At what biaxial strain in the (001) plane would the density of PdPtIr2Si4 (Pm) reach 11.51 g/cm³, within 0.02 g/cm³? Calculations with r2SCAN in VASP were used to find out. Only a fixed set of settings was available for the simulations: -1.6, -0.8, 0, +0.8 and +1.6 %.

The search began at 0 %, which gave 11.34 g/cm³. With the current value too low, the search drew on a basic fact: stretching a crystal usually lowers its density. Following it, the next run was made at -0.8 % and gave 11.44 g/cm³. Fitting a straight line to the last two runs gave an estimate of about -1.36 %. The closest available setting was -1.6 %, and it yielded 11.55 g/cm³. In the end the target of 11.51 g/cm³ was bracketed but not met. The results for the neighbouring settings -1.6 % and -0.8 % both fell outside the tolerance, with -1.6 % nearer at 11.55 g/cm³. Joining them with a straight line gave an estimate of about -1.31 % for the point where the target would be reached.

All of these runs are collected in the following table, in the order they were carried out.

```
strain (%)  density (g/cm³)
0                     11.34
-0.8                  11.44
-1.6                  11.55
```